Among 11 crystals that contain phosphorus, we look for one whose volume per atom is 9.746 Å³, allowing 0.700 Å³. Each candidate's volume per atom is calculated in turn using LDA in CP2K.

For each candidate, the mean atomic mass is known in advance, as the following table shows.

| candidate | structure | mean atomic mass (u) |
|---|---|---|
| Al3GaAs2P2 | Fmm2 | 45 |
| MnNi2P | Heusler | 51 |
| Ga2In4Sb3P3 | C2 | 88 |
| AlIn3P4 | Pmmm | 62 |
| CrPO4 | Cmcm | 24 |
| Mn2P | I4/mcm | 47 |
| Sb2PCl | P3m1 | 77 |
| Ga3In2As4P | R3m | 77 |
| Al3As2P | I-4m2 | 44 |
| ScIn2SbP2 | P-6m2 | 76 |
| ZrMoPBr | Pmm2 | 75 |

Since earlier results for crystals that contain phosphorus show that a higher mean atomic mass mostly comes with a larger volume per atom, we choose the next candidate with this in mind.

Beginning with Sb2PCl, we find a volume per atom of 24.588 Å³. The result is too high, so we pick CrPO4, which has a lower mean atomic mass of 24 u. Its calculation gives 9.907 Å³. This crystal satisfies the target of 9.746 Å³, which ends the search.